Which of 11 crystals of space group Imm2 has a band gap of 1.3 eV, within 0.1 eV? To find out, the band gap is calculated with PBEsol in Quantum ESPRESSO 7.5 for one candidate at a time. For every candidate we already know the mean atomic mass, as given in the following table.

```
candidate     mean atomic mass (u)
ZnBe6CdO8                       22
Al4GaAs5                        55
Al2BSbAs2                       56
Co2NiCu                         60
TaMoN2                          76
MgZnAl2Ga2O8                    29
NbV2WSe8                        84
Zn5Te2Se3                       82
Hf2NbCN2                        82
MnCd2S3                         63
Fe2CoNi                         57
```

Earlier results for crystals of space group Imm2 show that those with a higher mean atomic mass mostly have a smaller band gap. We use this to guide the choice among the candidates.

We begin with MgZnAl2Ga2O8, whose band gap comes out at 3.5 eV.

We are above the target, so a crystal with a higher mean atomic mass comes next. For MnCd2S3, with 63 u, the value is 0.4 eV.

A linear estimate based on the last two points places the target at a mean atomic mass of roughly 53 u. We therefore calculate Al4GaAs5, whose mean atomic mass of 55 u is closest, and obtain 1.3 eV.

This is close enough to the target of 1.3 eV, so this is the crystal we set out to find.